Target Fermi velocity for MnRu2Si (Heusler): scan of biaxial strain in the (001) plane

At which biaxial strain in the (001) plane does the Fermi velocity of MnRu2Si (Heusler) reach 2.94 ×10⁵ m/s within 0.01 ×10⁵ m/s? Determined by calculations with PBEsol in GPAW. Of all settings, only -1.5, 0, +1.5 and +3 % can be used for runs.

First run at 0 % gives 2.96 ×10⁵ m/s. Too high. One run does not show which way to go, so a second run at +3 %: 2.91 ×10⁵ m/s. By a straight line through the last two runs, the target lies at about +1.2 %. Run at +1.5 %, the nearest available: 2.93 ×10⁵ m/s. The search is complete after three runs, as this result lies within tolerance.